I looked for a crystal among 11 crystals that contain gallium with a formation energy of -2.85 eV/atom, give or take 0.07 eV/atom. Each candidate was calculated in turn with PBEsol in VASP 6.6.1.

The table below gives the mean nearest-neighbour distance of each candidate, taken from earlier calculations.

```
candidate      structure  mean nearest-neighbour distance (Å)
Al2GaInN4         P4/mmm                                2.039
GaIn4Sb3AsP           Cm                                2.592
Sc2Ga3InN6          P31m                                1.986
Sc4AlGa3O12           R3                                1.975
Ga6Sb3As2P            Pm                                2.472
YSc4AlGaN7            Cm                                2.128
Ga5Sb4P              I-4                                2.505
AlGaIn2Sb2As2       Pmm2                                2.579
GaBSb2             P-4m2                                2.405
Ga6SbAs3P2            Cm                                2.408
GaInBiP             P3m1                                2.580
```

For crystals that contain gallium, earlier results point to a pattern: a larger mean nearest-neighbour distance usually comes with a higher formation energy. That is what I went by here.

1. The first candidate is GaIn4Sb3AsP, and its formation energy comes out as -0.12 eV/atom.
2. Above the target, so I went to a smaller mean nearest-neighbour distance. Sc4AlGa3O12 (1.975 Å) gives -2.89 eV/atom.

That matches the target of -2.85 eV/atom within the tolerance, so this crystal is the one, found after two runs.